The aim is to establish, by r2SCAN calculations in GPAW, the strain along [0001] under uniaxial stress at which the band gap of Be3Cd3SeS5 (P3m1) equals 2.211 eV to within 0.020 eV. For this study, calculations are possible at -1, 0, +1 and +2 % and at no other setting.

We began at 0 %, which gives 2.104 eV. That is too low. To establish the direction, a second run at +2 % was made, giving 1.871 eV.

Drawing a straight line through the two most recent results puts the target near -0.9 %. At -1 %, the closest available setting, the result is 2.218 eV. The result is within tolerance of the target of 2.211 eV, and the search closes here.

A complete record of the runs, in order of execution, is given in the table below.

```
strain (%)  band gap (eV)
0                   2.104
2                   1.871
-1                  2.218
```